Screening of crystals of space group P4_132 with respect to density

A crystal with a density of 8.65 g/cm³, within 0.20 g/cm³, was searched for among 11 crystals of space group P4_132. To this end, the density was computed with VASP 6.6.1, using PBEsol, for one candidate at a time. For each candidate, the mean atomic mass is already known and is given in the table below.

```
candidate,mean atomic mass (u)
Mn,54.9
V3In2N,66.1
V3Ga2N,51.0
Zn3Ru2,79.7
BaSi2,64.5
EuSi2,69.4
NaSi2,26.4
Fe,55.8
Co,58.9
SrSi2,47.9
V3Al2N,36.8
```

Among crystals of space group P4_132, a higher mean atomic mass has been found in earlier results to go mostly with a higher density, and the selection was guided accordingly.

For V3Ga2N, the first candidate, the density was calculated as 7.31 g/cm³. The value being below the target, the next candidate was Co, which has a higher mean atomic mass (58.9 u). It gave 9.27 g/cm³. Fitting a straight line to the last two results pointed to a mean atomic mass of about 56.4 u. Next was Fe, with 55.8 u, the nearest available. Result: 8.61 g/cm³. This crystal is therefore the one that was sought, and the search was ended.